**A target density sought within crystals of space group Pm-3m that contain boron**

From a set of 12 crystals of space group Pm-3m that contain boron, a crystal with a density of 5.831 g/cm³ (tolerance 0.300 g/cm³) is sought. The calculations are carried out with PET-MAD-S 1.6 in UPET, for one candidate at a time. The table below gives the known mean atomic mass for every candidate.

| candidate | mean atomic mass (u) |
|---|---|
| ScZn3B | 50 |
| LaPd3B | 94 |
| Zr4BN3 | 52 |
| Hf4BC3 | 95 |
| TaNb3B4 | 63 |
| ScPt3B | 128 |
| Ti3AlB | 36 |
| YB6 | 22 |
| ScRh3B | 73 |
| Sc3PbB | 71 |
| KB6 | 15 |
| Sc3InB | 52 |

Earlier results for crystals of space group Pm-3m that contain boron show that those with a higher mean atomic mass mostly have a higher density. This trend guides the choice of the next candidate.

1. Ti3AlB is taken as the starting candidate, and its density is found to be 3.891 g/cm³.
2. With the value too low, Zr4BN3 is chosen next for its higher mean atomic mass of 52 u. The calculation returns 6.814 g/cm³.
3. From the last two results, a linear estimate suggests a mean atomic mass of about 47 u. The nearest candidate still available is ScZn3B, with a mean atomic mass of 50 u. It returns 5.768 g/cm³.

The deviation from the target is within the tolerance, which identifies this crystal as the one sought.